### Tuning the band gap of Ag2Se (Cmcm) by thickness of a film with (010) faces

Calculations with PBE in PySCF 2.15.1 were used to determine at which thickness of a film with (010) faces the band gap of Ag2Se (Cmcm) came to 0.770 eV, within 0.040 eV. Before these calculations, the structures had been relaxed using PBEsol. Runs were possible at 3.9, 7.8, 11.6 and 15.5 Å and at no intermediate or further settings.

The search began at 3.9 Å, which gave 1.504 eV. Since the first run was at the limit of the range and gave too high a value, every remaining candidate lay on one side of it. The following run used 11.6 Å and returned 0.891 eV.

Since the last step had not gone far enough, the search continued in the same direction to 15.5 Å, which gave 0.770 eV. This was within the tolerance, and the search ended there.

The complete sequence of runs is summarised in the table that follows.

| thickness (Å) | band gap (eV) |
|---|---|
| 3.9 | 1.504 |
| 11.6 | 0.891 |
| 15.5 | 0.770 |